The question is which biaxial strain in the (0001) plane gives Mg2ZnO3 (P-3m1) a minimum direct gap of 5.474 eV, allowing a deviation of 0.020 eV. I answer it with GPAW 26.7.0, at the HSE06@PBE level. Before these calculations I relaxed the crystal structures with a different method, LDA. For this question I am restricted to runs at -2, -1, 0, +1 and +2 %.

I start at 0 % and obtain 5.392 eV.

That is too low, and one run does not show which way to go, so I make a second run at −2 %. It gives 5.551 eV.

From the last two runs, a straight line points to about −1.0 %. At −1 %, the nearest available setting, the result is 5.475 eV.

This result lies close enough to 5.474 eV, and the search ends after three runs.